At which biaxial strain in the (0001) plane does the mean nearest-neighbour distance of Pb6SeS5 (P-3m1) reach 3.013 Å, within 0.002 Å? Calculations with PBE in VASP answer this. Calculations can be done for 0, +1.5, +3 and +4.5 % and for no other setting.

The first run, at +1.5 %, gives 3.030 Å. The value so far is too high. We know that stretching a crystal usually moves its atoms apart. This points to 0 % as the next setting. It gives 3.014 Å. The result lies within the tolerance. No further runs are needed.